Calculations at the r2SCAN level in VASP are used here to find at which thickness of a film with (100) faces the ionisation energy of GaInAs2 (Pmn2_1) equals 5.22 eV, within 0.03 eV. For now, the runs are limited to the settings 4.1, 8.3, 12.4 and 16.5 Å.

The search begins at 4.1 Å, which gives 5.64 eV. Starting from an end setting gave a result that is too high. The search therefore proceeds in the one direction left open, to 8.3 Å, where the result is 5.38 eV. Not far enough yet. Continuing in the same direction to 12.4 Å gives 5.22 eV. Being within the tolerance, this result concludes the search.